### Searching among crystals of three elements for a given band gap

Which of 15 crystals of three elements has a band gap of 3.7 eV, give or take 0.2 eV? To answer this, we calculate the band gap of one candidate after another, using HSE06@PBE in GPAW 26.7.0. The structures entering these calculations come from an earlier relaxation with PBE+D3(BJ).

We can use the mean atomic mass, which is already known for all candidates, and which the table below lists.

| candidate | mean atomic mass (u) |
|---|---|
| Zn3SeS2 (C222) | 56.54 |
| ZnPbTe2 (P-6m2) | 131.94 |
| LiSbO2 (P3m1) | 40.17 |
| LiICl2 (R-3m) | 51.19 |
| Sn3PbO4 (Amm2) | 78.42 |
| MgSn2O3 (P2_1/m) | 51.62 |
| SnPbI4 (P2/m) | 138.92 |
| As2Se2S (Cm) | 67.97 |
| TeSeO6 (C2) | 37.82 |
| Na3HI2 (P4/mmm) | 53.96 |
| Bi2Te2O (P4/nmm) | 137.83 |
| AuBiCl4 (Cmmm) | 91.29 |
| WSeS (C2/m) | 98.29 |
| Be2IBr3 (Cm) | 64.11 |
| Ga2SeS (P6_3mc) | 62.62 |

We can guide the search with a trend seen in earlier results for crystals of three elements: where the mean atomic mass is higher, the band gap is mostly smaller.

We start with AuBiCl4, whose band gap comes out as 1.9 eV. The result lies below the target. Following the rule of thumb, we pick a crystal whose mean atomic mass is lower, namely LiICl2 (51.19 u), and obtain 2.6 eV. That falls short of the target, so we move to TeSeO6, which has a lower mean atomic mass of 37.82 u. The calculation gives 3.6 eV. The search among the crystals is complete, since this one meets the target of 3.7 eV.